There are 10 crystals that contain indium to choose from, and the aim is a minimum direct gap of 3.0 eV, within 0.1 eV. Each candidate's minimum direct gap is computed separately at the PBEsol level in Quantum ESPRESSO.

The table below lists the formation energy of each candidate, taken from calculations carried out previously.

```
candidate          formation energy (eV/atom)
ScAl2In3N6 (C2/m)                       -0.63
Al5In3P8 (P3m1)                         -0.41
In3Fe (P4_2/mnm)                         0.03
YGa2InN4 (P-42m)                        -0.59
YScIn2N4 (I-4m2)                        -0.88
NaInW2O8 (P2)                           -2.10
InTl2Cl3 (Cmmm)                         -0.90
LiInSe2 (I-42d)                         -0.84
InAsO4 (I4_1/a)                         -1.42
AlInCu2Se4 (I-4)                        -0.50
```

The choice is guided by earlier results for crystals that contain indium, in which the minimum direct gap is mostly smaller where the formation energy is higher. We begin with YGa2InN4, which gives 1.3 eV. As the result falls short of the target, the next candidate should have a lower formation energy. NaInW2O8, with -2.10 eV/atom, yields 3.0 eV. This is the crystal that was looked for, and no further candidates need be examined.